The task: find the biaxial strain in the (0001) plane at which GaSe (P6_3/mmc) has a minimum direct gap of 0.433 eV, give or take 0.030 eV. Calculations with LDA, run in FLEUR MaX-R8.1, will answer it. One detail to keep in mind is that the crystal structures were relaxed with PBE+D3(BJ) before these calculations were made. For this question, the allowed settings are -0.8, 0, +0.8 and +1.6 %. A run at any other setting is not possible.

To begin, a run at 0 % yields 0.623 eV. That is too high. With only one run, we do not yet know which way to go, so a second run is made at +1.6 %. It gives 0.269 eV.

Using a straight line through the two latest results, the estimate is about +0.86 %. The closest setting we can use is +0.8 %, and it yields 0.440 eV. We are now within the tolerance, which ends the search after three runs.

The table below lists every run described above, in the order in which it was made.

| strain (%) | minimum direct gap (eV) |
|---|---|
| 0 | 0.623 |
| 1.6 | 0.269 |
| 0.8 | 0.440 |